# Strain along [001] under uniaxial stress and the minimum direct gap of Al4Ga3InN8 (Cm)

For Al4Ga3InN8 (Cm), we look for the strain along [001] under uniaxial stress at which the minimum direct gap equals 2.543 eV within a tolerance of 0.004 eV. The answer is found by running r2SCAN calculations in VASP at several settings. The settings available for runs are 0, +0.5, +1 and +1.5 %, and each run uses exactly one of them.

The first run, at 0 %, gives 2.571 eV. The search began at one end of the settings, where the result turned out too high. Only one direction was left open after that, and the following run, at +0.5 %, gave 2.544 eV. That result lies close enough to the target of 2.543 eV, and no further runs were needed.